# Locating a target minimum direct gap among crystals of four elements

Which of 9 crystals of four elements has a minimum direct gap of 2.5 eV, within 0.1 eV, is determined with PBEsol in GPAW 26.7.0, the minimum direct gap being calculated for one candidate at a time. The geometries were taken from an earlier relaxation with r2SCAN.

The mean atomic mass of each candidate is already known and is listed below.

<table>
<tr><th>candidate</th><th>mean atomic mass (u)</th></tr>
<tr><td>ScAlBi2O6 (P4/mmm)</td><td>58.59</td></tr>
<tr><td>Cd2HgSeS2 (Imm2)</td><td>94.75</td></tr>
<tr><td>CaMg2CdTe4 (Cm)</td><td>88.94</td></tr>
<tr><td>BeCd4Te3Se2 (Cm)</td><td>99.94</td></tr>
<tr><td>Li2BeSnS4 (I-4)</td><td>33.73</td></tr>
<tr><td>Sc3Al3Ga2N8 (Cmm2)</td><td>29.21</td></tr>
<tr><td>AlCoBi2O6 (R3)</td><td>59.99</td></tr>
<tr><td>SrHfAl2O6 (P4/mmm)</td><td>41.61</td></tr>
<tr><td>YInCd2O5 (P6_3/mmc)</td><td>56.50</td></tr>
</table>

The choice is guided by earlier results for crystals of four elements, in which those with a higher mean atomic mass mostly have a smaller minimum direct gap.

The search starts with Cd2HgSeS2, giving 0.2 eV. The result falls short of the target, and a candidate with a lower mean atomic mass is therefore chosen, namely Sc3Al3Ga2N8 (29.21 u). It yields 2.5 eV. The target is met by this crystal, so no further candidates are examined.